# Screening crystals of four elements for a wanted maximum zone-centre phonon frequency without LO shift

We are looking for a crystal among 13 crystals of four elements with a maximum zone-centre phonon frequency without LO shift of 306 cm⁻¹, give or take 20 cm⁻¹. Each candidate is calculated in turn with PBEsol in SIESTA. Here are the candidates with their known mean atomic mass:

| candidate | structure | mean atomic mass (u) |
|---|---|---|
| AlGaSbP | P3m1 | 62.36 |
| Y2ScInN4 | I4/mmm | 49.20 |
| Ba2ZrSnO6 | Fm-3m | 58.06 |
| Ba2TaRuO6 | Fm-3m | 65.27 |
| SrCaSn2O6 | P4/mmm | 46.11 |
| GaIn2As2P | P3m1 | 80.03 |
| SrBiAsO6 | P312 | 51.95 |
| ZnCd3Te2Se2 | P3m1 | 101.97 |
| BaAgSeF | P4/nmm | 85.79 |
| Ba2WPbO6 | I4/m | 76.17 |
| Ca2ZrHfO6 | P4/mmm | 44.59 |
| Ba2PbBiS6 | C2/m | 88.32 |
| TaCd2SbAs4 | Pmm2 | 103.40 |

To choose among the candidates, we lean on earlier results for crystals of four elements. In those, a higher mean atomic mass mostly came with a lower maximum zone-centre phonon frequency without LO shift. First up is ZnCd3Te2Se2, with a maximum zone-centre phonon frequency without LO shift of 219 cm⁻¹. Since that falls short, we go for a lower mean atomic mass. Ba2PbBiS6, with a mean atomic mass of 88.32 u, gives 277 cm⁻¹. Drawing a straight line through the last two points, the target should be near a mean atomic mass of 81.49 u. We take GaIn2As2P (80.03 u), the nearest one left, and get 317 cm⁻¹. The result falls inside the tolerance, so this crystal is the one we were after.